Goal: find, among 10 crystals of the NiAs type, a crystal with a net spin moment per atom of 0.42 μB, within 0.06 μB. We run PBE in GPAW on one candidate at a time.

Here is the volume per atom of each candidate, from earlier calculations:

```
candidate  volume per atom (Å³)
CrAs                     16.223
MnS                      16.103
MnBi                     23.002
MnSe                     19.136
FeGe                     13.710
CrSb                     20.350
AlCo                     12.377
FeSi                     11.545
VSe                      17.814
MnP                      13.048
```

Earlier results for crystals of the NiAs type show that those with a larger volume per atom mostly have a larger net spin moment per atom. We can use that to guide the choice.

1. Starting with FeGe, the result is 0.82 μB.
2. Since the result is above the target, we pick FeSi with its smaller volume per atom of 11.545 Å³. That gives 0.43 μB.

That matches the target of 0.42 μB within the tolerance, so this crystal is the one we wanted.